### Finding the share of S replaced by Se that gives TiS (NiAs type) a specified lattice parameter a

For TiS (NiAs type), the share of S replaced by Se is sought at which the lattice parameter a equals 3.273 Å within a tolerance of 0.001 Å. The calculations are done with r2SCAN+SOC in the unnamed plane-wave code. The settings for which runs can be made are limited to 0, 4.17, 6.25 and 12.5 %. Values between or beyond these cannot be calculated.

Starting at 12.5 %, the calculation gives 3.292 Å. The first run, at the extreme setting, gave a value that was too high, which leaves only one direction open. The run at 6.25 % comes next and yields 3.277 Å. A linear estimate from the last two results places the target at about 4.6 %. The closest setting available, 4.17 %, gives 3.273 Å. The target is reached at 4.17 %, where the result is 3.273 Å. This required three runs.

The runs described above are listed in the table below, in the order in which they were carried out.

<table>
<tr><th>share replaced (%)</th><th>a (Å)</th></tr>
<tr><td>12.5</td><td>3.292</td></tr>
<tr><td>6.25</td><td>3.277</td></tr>
<tr><td>4.17</td><td>3.273</td></tr>
</table>